# Selecting a crystal with a target density from crystals of two elements

To identify a crystal with a density of 10.6 g/cm³ (tolerance 0.3 g/cm³) among 10 crystals of two elements, revPBE calculations were run in VASP for one candidate at a time.

The mean atomic mass was already known for every candidate and is listed below.

```
candidate  structure  mean atomic mass (u)
TaMo       CsCl type                138.45
FeNi       CsCl type                 57.27
Pt2Si         I4/mmm                139.41
SnC           P6_3mc                 65.36
TiTa            Cmmm                114.41
Co2Ge       P6_3/mmc                 63.50
NiP3            Im-3                 37.90
WSi2          P6_222                 80.00
HfO2          P2_1/c                 70.16
LaAs       rock salt                106.92
```

For crystals of two elements, previous results indicated that a higher mean atomic mass was mostly accompanied by a higher density. This trend was used to choose the next candidate.

For Co2Ge, the first crystal calculated, the result was 9.0 g/cm³.

As the last result was too low, the search moved to a higher mean atomic mass and took WSi2 (80.00 u), giving 9.7 g/cm³.

Fitting a straight line to the last two points gave a mean atomic mass of roughly 101.21 u for the target. The candidate nearest to this, LaAs (106.92 u), gave 5.9 g/cm³.

The result for LaAs moved away from the target, against the rule of thumb, so the mean atomic mass did not determine the outcome by itself. The search continued. As the last result was too low, the search moved to a higher mean atomic mass and took TaMo (138.45 u), giving 13.5 g/cm³.

The straight line through the previous two results reached the target at a mean atomic mass of about 126.42 u. Among those left, TiTa was nearest, at 114.41 u, and its result was 10.6 g/cm³.

This crystal was therefore the one sought, and the search ended.